Candidates are taken from 11 crystals that contain chromium and calculated one by one with VASP at the rev-vdW-DF2 level, until one has a mean nearest-neighbour distance within 0.0300 Å of 2.2751 Å.

Each candidate is listed with its known mean atomic mass.

| candidate | mean atomic mass (u) |
|---|---|
| TaNbCr2Se8 (Pm) | 84 |
| CrTe2 (Pa-3) | 102 |
| Cr4S3Cl4O (Pmm2) | 38 |
| CrSb2F12 (P-1) | 35 |
| CrCuP2S6 (C2) | 37 |
| Cr2BiIBr2 (Pmm2) | 100 |
| Cr2SI2O (Pmm2) | 68 |
| Cr2PCl (P4mm) | 43 |
| CrFeBr3Cl3 (R3) | 57 |
| Cr2SbP2 (P6_3/mmc) | 58 |
| CrBC (R-3m) | 25 |

In earlier results for crystals that contain chromium, mean atomic mass and mean nearest-neighbour distance mostly rise together: a higher mean atomic mass means a larger mean nearest-neighbour distance. This informs which candidate is tried.

1. For Cr2SbP2, the first candidate, the calculation gives 2.3850 Å.
2. Since the value is above the target, Cr2PCl is chosen for its lower mean atomic mass (43 u). Result: 2.3357 Å.
3. A straight line through the last two results puts the target at a mean atomic mass of about 25 u. Of the candidates left, CrBC comes nearest, at 25 u, and it gives 1.7815 Å.
4. Fitting a straight line to the last two points gives a mean atomic mass of about 41 u. Cr4S3Cl4O, at 38 u, is the nearest match left. It yields 2.2952 Å.

This is the crystal being searched for, and the search ends.